Here we look for a pressure that brings the volume per atom of HgPbTeSe (P4/mmm) to 25.7 Å³. The tolerance is 0.1 Å³. The runs use PBEsol in GPAW. Pick from 0, 2, 4 and 6 GPa. Those are the only settings we can run.

Our first setting is 0 GPa. It gives 28.1 Å³. The last value was too high. Since pressure lowers the volume per atom, the right move is toward 2 GPa. The result there is 27.2 Å³. From the last two runs, a linear estimate puts the target at about 5.3 GPa. We take 6 GPa, the closest available. It gives 25.6 Å³. This is close enough to the target of 25.7 Å³, and we stop after three runs.